Which of 13 crystals that contain calcium has a transverse speed of sound of 3.039 km/s, within 0.090 km/s? Candidates are calculated one at a time, using MACE-MPA-0 in MACE. The table below gives the known mean atomic mass of each candidate.

| candidate | mean atomic mass (u) |
|---|---|
| Ca3In3CdPb (R-3m) | 98.0 |
| CsCa4AsO3 (P-6m2) | 46.2 |
| Ca4ZnO5 (I4/m) | 30.6 |
| SrCa3Mg8 (P3m1) | 33.5 |
| CaLa2CdAg4 (P4/mmm) | 107.7 |
| Ca2SnPBr3 (P4/mmm) | 67.1 |
| CaLu2S4 (spinel) | 74.0 |
| CaCd3C4O12 (P-1) | 30.9 |
| CaMgZr2P4 (P4/mmm) | 46.3 |
| CaGe2 (CdI2 type) | 61.8 |
| Ca2PtRhO6 (C2/m) | 47.4 |
| CaGe2 (R-3m) | 61.8 |
| CaZn3O4 (I-42m) | 37.5 |

For crystals that contain calcium, mean atomic mass and transverse speed of sound tend to move in opposite directions. Earlier results show a higher mean atomic mass mostly paired with a lower transverse speed of sound. This steers the choice.

The first candidate is Ca2SnPBr3. Its transverse speed of sound comes out at 2.055 km/s. That is too low. The next candidate has a lower mean atomic mass: CaZn3O4, at 37.5 u. It gives 2.499 km/s. This undershoots. The search turns to Ca4ZnO5, whose mean atomic mass is lower at 30.6 u. The result is 4.058 km/s. By a linear estimate, the target lies near a mean atomic mass of 35.1 u. The next candidate is SrCa3Mg8 (33.5 u), the closest left. It gives 3.015 km/s. This is the crystal sought. The search ends.